Si2GeN4 (Cc): reaching a target mean nearest-neighbour distance by varying the biaxial strain in the (001) plane

Our aim is a mean nearest-neighbour distance of 1.785 Å for Si2GeN4 (Cc), within 0.001 Å, by choosing the biaxial strain in the (001) plane. We find the right setting through GFN1-xTB calculations done with tblite. For this question, results are available only for -2, -1, 0, +1 and +2 %.

A first run at 0 % gives a value of 1.780 Å. We know that stretching a crystal usually moves its atoms apart. With the current value too low, this points to +1 % as the next setting, and the run there gives 1.785 Å. The result is within the tolerance of the target value, so no further runs are needed. In total the search took two runs.